**Setting the mean nearest-neighbour distance of TlAg3Se2 (C2/m) through the biaxial strain in the (001) plane**

For TlAg3Se2 (C2/m), I look for the biaxial strain in the (001) plane at which the mean nearest-neighbour distance comes to 2.755 Å, within 0.001 Å, using r2SCAN in VASP. Keep in mind that the setup allows -2.4, -1.6, -0.8 and 0 % and nothing else.

Starting at 0 %, I get a value of 2.748 Å. A value below the target came from the very first run, which used an extreme setting. Only the settings on the opposite side are left, and -0.8 % is tried next, giving 2.752 Å. A straight line through the last two results points to about -1.40 %. I run -1.6 %, the closest setting available, and it gives 2.755 Å. It falls within the tolerance, which ends the search after three runs.